Determination of the biaxial strain in the (110) plane at which LiVMnF6 (P4_2nm) attains a specified density

The aim is to find the biaxial strain in the (110) plane at which LiVMnF6 (P4_2nm) has a density of 3.771 g/cm³, to within 0.006 g/cm³. Calculations were performed with r2SCAN using VASP. Calculations are available only at the following settings: -2.25, -1.5, -0.75 and 0 %.

At 0 %, the initial calculation yields 3.652 g/cm³. As stretching a crystal usually lowers its density, and the value obtained so far was too low, the search continued with -1.5 %. The result was 3.731 g/cm³. A linear estimate from the last two results places the target near -2.26 %. The closest setting, -2.25 %, gives 3.771 g/cm³. The search therefore ends, having required three runs in total.